Selecting from crystals that contain lead by minimum direct gap

WC calculations in GPAW, one candidate at a time, are used to find which of 11 crystals that contain lead reaches a minimum direct gap of 2.485 eV within 0.080 eV.

Previously calculated mean nearest-neighbour distances of the candidates are given below.

```
candidate,structure,mean nearest-neighbour distance (Å)
CdPbS2,Pmn2_1,2.685
HgPbTe2,P6_3mc,2.887
Si5PbN8,F-43m,1.869
CdPbSe2,P-4m2,2.721
PbTiO3,P4mm,1.998
Pb3Te2Se,I4/mmm,3.103
PbZrO3,cubic perovskite,2.238
Pb3TeSeS,P3m1,3.031
PbAs2O6,P-31m,1.935
PbTiO3,cubic perovskite,2.124
Li2HfPbSe4,Pmm2,2.703
```

Guided by earlier results, in which crystals that contain lead with a larger mean nearest-neighbour distance mostly show a smaller minimum direct gap, the search proceeds accordingly.

1. We start with Pb3Te2Se, whose minimum direct gap comes out as 0.254 eV.
2. This is too low, so a crystal with a smaller mean nearest-neighbour distance follows: PbAs2O6 (1.935 Å), giving 2.522 eV.

The search stops here: this is the crystal sought.